The biaxial strain in the (001) plane at which Ba2ScTaO6 (P4/mmm) reaches the wanted maximum zone-centre phonon frequency without LO shift

You wanted to know what biaxial strain in the (001) plane brings the maximum zone-centre phonon frequency without LO shift of Ba2ScTaO6 (P4/mmm) to 721.39 cm⁻¹, give or take 2.00 cm⁻¹. I ran PBE calculations in VASP to find out. Bear in mind that the only settings available for runs are -3.6, -2.4, -1.2 and 0 %.

The first run, at −2.4 %, gave 690.61 cm⁻¹. This falls short of the target. With only one point it is unclear in which direction to move, so the next run was at −3.6 %, which gave 673.50 cm⁻¹. Drawing a straight line through the last two results gives about −0.2 % for the target. The closest setting I could use was 0 %, and there the result was 722.29 cm⁻¹. That falls within the tolerance, so no further runs were needed.